A crystal with the wanted effective hole mass among crystals that contain oxygen

Goal: find a crystal among 9 crystals that contain oxygen with an effective hole mass of 0.69 mₑ ± 0.07 mₑ. Each candidate gets its own r2SCAN+D3(BJ) run in VASP. For each candidate, the band gap from earlier calculations is as follows.

```
candidate        band gap (eV)
MgSn3O4 (Pmm2)            0.57
BaO (rock salt)           2.33
RuO4 (P-43n)              2.59
Au2C2SN2O (Pm)            1.88
Si3GeO8 (I-42m)           4.57
ZnSn3O4 (I4mm)            1.50
ZnSnO3 (R32)              1.87
MgO (rock salt)           5.89
TeO2 (P4_12_12)           3.44
```

Among crystals that contain oxygen, a larger band gap has mostly gone with a larger effective hole mass in earlier results, so the search uses that as a guide.

Starting with TeO2, the calculated effective hole mass is 2.44 mₑ. Too high. Going to a smaller band gap, I picked MgSn3O4 (0.57 eV), which gives 0.59 mₑ. The result is below the target, so the next candidate should have a larger band gap. ZnSn3O4 has 1.50 eV and comes out at 1.00 mₑ. Nothing found after three runs. The goal was 0.69 mₑ, and the results point to a band gap somewhere between 0.57 eV and 1.50 eV. No candidate left to try sits in that range. The nearest value came from MgSn3O4, with 0.59 mₑ.